Which of 9 point defects in crystals that contain selenium has a change in volume per atom of 0.5 % within 0.1 %? The change in volume per atom is calculated with MACE-MPA-0+D3(BJ) in MACE, one candidate at a time.

Previously calculated distances to the site's neighbours of the candidates are given in the table below.

| candidate | crystal structure | defect | mean distance to neighbours (Å) |
|---|---|---|---|
| ZrSn2SeS5 | P3m1 | 5% As | 2.67 |
| In6Te3Se2S | P3m1 | Ga-doped, cell of 48 atoms | 2.57 |
| Cd4Hg2SeS5 | P3m1 | Bi-doped, cell of 36 atoms | 2.81 |
| In4Te2SeS | P3m1 | 25% Bi, −3% biaxial strain in the (0001) plane | 2.95 |
| W2SeS3 | P3m1 | Fe-doped, +1% biaxial strain in the (0001) plane, cell of 24 atoms | 2.33 |
| ZrSnSe2S2 | P3m1 | Ga-doped, cell of 24 atoms | 2.51 |
| GaIn7TeSe7 | P3m1 | As-doped, cell of 64 atoms | 2.61 |
| HfSe2 | CdI2 type | Br-doped, −0.5% biaxial strain in the (0001) plane, cell of 27 atoms | 2.81 |
| Se | P3_221 | 3.7% Sb, +1.6% biaxial strain in the (0001) plane | 2.73 |

Among point defects in crystals that contain selenium, a larger distance to the site's neighbours has mostly gone with a larger change in volume per atom in earlier results. The choice is guided by this.

First, Bi-doped Cd4Hg2SeS5 is calculated, giving 1.0 %. Too high. The next candidate has a smaller distance to the site's neighbours: Se with 3.7% Sb, at 2.73 Å, gives 0.4 %. This crystal matches the target of 0.5 % within tolerance and is the one sought, found after two runs.